Task: find the biaxial strain in the (001) plane that brings the in-plane stress of Nb2CN (P4/mmm) to −7.4 GPa (tolerance 0.7 GPa). Method: PET-OMAD-S, program: UPET. The set of settings for which results can be obtained is limited to -1, -0.5, +0.5 and +1 %.

First run: −0.5 %, result −3.8 GPa.

The current result is too high. It is known that more stretching needs more tensile stress. The search therefore moves to −1 %, which yields −7.8 GPa.

This meets the target −7.4 GPa within the tolerance. The search ends, having taken two runs.